### On the choice of biaxial strain in the (001) plane for a specified in-plane stress in Si7Ge3C4 (Imm2)

For Si7Ge3C4 (Imm2), the biaxial strain in the (001) plane is sought at which the in-plane stress equals 5.8 GPa within a tolerance of 0.7 GPa. The calculations use PBEsol in VASP. At settings other than -3, -1.5, +1.5 and +3 %, no runs could be done.

The calculation at -3 % serves as a starting point and gives -7.6 GPa. The current result is too low, and more stretching needs more tensile stress. This fixes the side on which the next setting is chosen. At +1.5 % the calculation gives 3.2 GPa. A straight line fitted through the two latest points meets the target near +2.6 %. The closest setting available, +3 %, yields 6.1 GPa. Since this value satisfies the tolerance, the search terminates after three runs.